Using SevenNet with SevenNet-l3i5, the transverse speed of sound is calculated for candidates from 8 crystals of space group Pmm2, one at a time, until one reaches 2.5 km/s within 0.1 km/s.

Earlier calculations give the following values of mean nearest-neighbour distance for the candidates.

```
candidate    mean nearest-neighbour distance (Å)
MnFe3CoPd3                                 2.548
Ba5SrGaBiO2                                2.940
Al4NiRh2Ir                                 2.564
Sr2ZrSnO6                                  2.202
VMoN2                                      2.107
TaWMo2As4                                  2.561
BaCaZr2O6                                  2.185
Zr2HfVN4                                   2.191
```

For crystals of space group Pmm2, previous results indicate that the transverse speed of sound is mostly lower where the mean nearest-neighbour distance is larger, and the search makes use of this. A first calculation, for Al4NiRh2Ir, returns 2.3 km/s. Since the result is below the target, MnFe3CoPd3 is chosen next for its smaller mean nearest-neighbour distance of 2.548 Å. Its result is 2.4 km/s. This crystal is therefore the one being looked for.